This search aimed to find the strain along [110] under uniaxial stress that brings the band gap of SiC (zinc blende) to 1.13 eV, within 0.02 eV. All runs used LDA (VWN) in FLEUR. We did not relax the structures again. They had been relaxed earlier with PBEsol. Only the settings 0, +1, +2 and +3 % were available for the runs.

The first run, at +3 %, gave 1.02 eV.

After the first run at the end of the range gave too low a value, the only settings left were on one side of it. We ran +2 % next. The result was 1.13 eV.

With that, the target was met and the search was closed.